Which of these 12 films that contain silicon has an ionisation energy of 6.980 eV, give or take 0.100 eV? One candidate at a time, r2SCAN calculations in the unnamed plane-wave code answer that.

From earlier calculations, the band gap of each candidate is already known:

| candidate | crystal structure | film | band gap (eV) |
|---|---|---|---|
| SiGeN2O(100) | P2_1 | 14.3 Å | 3.61 |
| CaLi2SiO4(100) | I-42m | 5.0 Å | 4.02 |
| Ag2HgSiTe4(100) | I-42m | 9.4 Å | 0.46 |
| Si3Ge(11-20) | P3m1 | 15.6 Å, H-capped | 1.10 |
| Cd2SiO4(010) | Pbam | 9.7 Å | 1.12 |
| Zn2SiO4(010) | Pbam | 14.0 Å | 2.60 |
| SiC2(11-20) | P3m1 | 8.8 Å | 0.15 |
| MgSiO3(11-20) | R-3 | 4.7 Å | 4.50 |
| CeCo2Si2(100) | I4/mmm | 3.9 Å | 0.23 |
| SiGe3Sn2(11-20) | P3m1 | 4.2 Å, H-capped | 2.03 |
| KAgSiO3(001) | C2/c | 7.5 Å | 2.73 |
| Si2GeSn(11-20) | R3m | 10.2 Å, H-capped | 1.15 |

For films that contain silicon, earlier results suggest that a larger band gap usually comes with a higher ionisation energy, so the choice follows that trend.

I began with KAgSiO3(001) and got an ionisation energy of 5.396 eV.

The value falls short, so the choice falls on MgSiO3(11-20), which has a larger band gap of 4.50 eV. It gives 6.934 eV.

With that, the search is over, since this crystal meets the target within tolerance.